### Finding the share of Sb replaced by P that gives AlSb (zinc blende) a wanted longitudinal speed of sound

Question: at what share of Sb replaced by P is the longitudinal speed of sound of AlSb (zinc blende) equal to 7.9 km/s, within 0.2 km/s? Method: PBEsol calculations with VASP 6.6.1. Keep in mind that runs can be done at 0, 25, 50, 75 and 100 % and nowhere in between.

At 25 %, the first result is 5.1 km/s. Too low. To learn which way to move, we run a second time at 50 % and get 5.7 km/s. Right direction, but not far enough. The next run, at 75 %, gives 6.6 km/s. The result moved toward the target but did not reach it. Going further, to 100 %, gives 7.9 km/s. This is within the tolerance, so the search stops here.